## Finding the pressure at which TiN (rock salt) reaches a target mean nearest-neighbour distance

Problem: for TiN (rock salt), which pressure brings the mean nearest-neighbour distance to 2.088 Å within 0.001 Å? Each trial is a GFN1-xTB calculation in tblite. Runs are possible only at 0, 1.5, 3 and 4.5 GPa.

Run 1, at 3 GPa, gives 2.084 Å. The value is too low. We know that pressure usually brings the atoms closer together, so 0 GPa is the setting to try, and it yields 2.093 Å. A straight line through the last two runs reaches the target at about 1.7 GPa. The nearest available setting is 1.5 GPa, which gives 2.088 Å. The result meets the target 2.088 Å within the tolerance, so no further run is needed.

All runs described above appear in the table below, in the sequence in which they were carried out.

| pressure (GPa) | mean nearest-neighbour distance (Å) |
|---|---|
| 3 | 2.084 |
| 0 | 2.093 |
| 1.5 | 2.088 |